The task is to find, among 15 crystals that contain platinum, a crystal whose maximum zone-centre phonon frequency without LO shift is 352 cm⁻¹ to within 10 cm⁻¹. The maximum zone-centre phonon frequency without LO shift is computed with PBE in CP2K, one crystal after another. The mean nearest-neighbour distance of every candidate is already known from previous calculations. The values are collected here:

\begin{tabular}{lr}
\hline
candidate & mean nearest-neighbour distance (Å) \\
\hline
PtIrSi2 (Pmm2) & 2.432 \\
Pt3IrSi4 (Pm) & 2.426 \\
CuPt (P4/mmm) & 2.674 \\
PtBi4 (P4/nbm) & 2.970 \\
Al3Pt2 (P-3m1) & 2.529 \\
Pt2SiGe (Pmn2\_1) & 2.484 \\
Al2CuPt (P-3m1) & 2.565 \\
PtPb (NiAs type) & 2.844 \\
K2PtBr4 (P4/mmm) & 2.769 \\
CoPt2Si6 (I4/mmm) & 2.417 \\
TiPt (CsCl type) & 2.754 \\
ZnPt (NiAs type) & 2.601 \\
ZrPtSi (half-Heusler) & 2.654 \\
Pt3Sn (Cu3Au type) & 2.880 \\
Rb2PtSi2 (P-3m1) & 2.732 \\
\hline
\end{tabular}

Earlier results for crystals that contain platinum show that those with a larger mean nearest-neighbour distance mostly have a lower maximum zone-centre phonon frequency without LO shift. We use this to decide which candidate to try next.

We start with PtIrSi2 and obtain 375 cm⁻¹. The value exceeds the target. Next is Pt2SiGe, with a larger mean nearest-neighbour distance, namely 2.484 Å. The calculation gives 380 cm⁻¹. This is a step in the wrong direction: Pt2SiGe moved away from the target even though the mean nearest-neighbour distance suggested otherwise. We carry on. Being too high, this calls for a candidate with a mean nearest-neighbour distance that is larger. Al2CuPt, at 2.565 Å, gives 262 cm⁻¹. The linear estimate through the last two points is a mean nearest-neighbour distance of about 2.503 Å. We calculate Al3Pt2, whose mean nearest-neighbour distance of 2.529 Å is closest, and get 349 cm⁻¹. That makes it the crystal we set out to find.